A target ionisation energy among films that contain arsenic

Goal: an ionisation energy of 5.5 eV (tolerance 0.1 eV) among 10 films that contain arsenic. Method: PBE+D4 in CP2K, one candidate per run. The geometries come from a prior relaxation with PBE. The table below gives the band gap of each candidate, taken from earlier calculations.

| candidate | crystal structure | film | band gap (eV) |
|---|---|---|---|
| Al8SbAs4P2N(11-20) | – | 8 Å, N at the surface | 1.24 |
| InAs(110) | zinc blende | 10.9 Å | 0.59 |
| AlGa3SbAs3(11-20) | P3m1 | 4.1 Å | 1.72 |
| In2AsP(11-20) | R3m | 6.4 Å | 0.64 |
| Ga2InAsP2(100) | Imm2 | 4.0 Å | 1.80 |
| Al3AsN2(100) | – | 10 Å, As at the surface | 1.33 |
| Al9As2PN6(100) | – | 10 Å, P at the surface | 1.30 |
| Al5As3P2(11-20) | R3m | 8.0 Å | 1.27 |
| GaCuAsCl(010) | Cc | 7.9 Å | 1.18 |
| CdAs(001) | Pbca | 4.1 Å | 1.12 |

To choose among the candidates, I rely on earlier results for films that contain arsenic, which show that those with a larger band gap mostly have a higher ionisation energy.

1. I began with Al9As2PN6(100), whose ionisation energy I calculated as 5.3 eV.
2. Since the value falls short of the target, I took AlGa3SbAs3(11-20), whose band gap is larger at 1.72 eV. The result was 5.3 eV.
3. The result is below the target. Next came Ga2InAsP2(100), with a larger band gap of 1.80 eV, which gave 5.5 eV.

This is the crystal the search was meant to find, and no further candidates need checking.